Setting the band gap of Hf3N4 (Fd-3m) with the share of Hf replaced by Zr: a worked example

Our task concerns Hf3N4 (Fd-3m). We look for the share of Hf replaced by Zr at which its band gap is 0.53 eV, within 0.01 eV. The calculations use PBEsol and run in VASP. Only the following settings can be chosen for a run: 0, 16.7, 50, 83.3 and 100 %.

Let us start with 50 %. The result is 0.62 eV. We are too high. A single run cannot show the right direction. The second run, at 100 %, gives 0.50 eV.

From the last two runs, a linear estimate gives about 87 %. The nearest available setting is 83.3 %. It yields 0.53 eV. That is what we wanted. The target of 0.53 eV is reached within the tolerance, and the search ends after three runs.

The next table repeats each run from the steps above. The rows follow the order of the runs.

| share replaced (%) | band gap (eV) |
|---|---|
| 50 | 0.62 |
| 100 | 0.50 |
| 83.3 | 0.53 |